### Selection of a crystal of prescribed maximum zone-centre phonon frequency without LO shift from crystals of space group Pm-3m

Objective: one of 12 crystals of space group Pm-3m with a maximum zone-centre phonon frequency without LO shift of 804 cm⁻¹, to within 20 cm⁻¹. Method: PBEsol in VASP 6.6.1, one candidate per run. For each candidate, the bulk modulus is available from earlier calculations and is given in the table below.

| candidate | bulk modulus (GPa) |
|---|---|
| Y3MgN | 77.28 |
| Mg3GaAs | 38.67 |
| HfV3C4 | 294.16 |
| Sc4O | 84.65 |
| Sc3MoN | 128.53 |
| GaW3C | 279.51 |
| Sc3TlC | 105.66 |
| Ca3AsCl3 | 41.02 |
| SrCd3F8 | 99.11 |
| GaCd3N | 74.13 |
| Ti3AlB | 137.01 |
| Co3PbN | 171.88 |

Candidates are ordered using a trend found earlier for crystals of space group Pm-3m, in which a higher bulk modulus mostly goes with a higher maximum zone-centre phonon frequency without LO shift. Initial candidate: Sc4O, with 344 cm⁻¹. The result is too low. Next is a crystal with a higher bulk modulus: HfV3C4, with 294.16 GPa. It gives 812 cm⁻¹. This crystal is therefore identified as the one sought, and no further candidates are examined.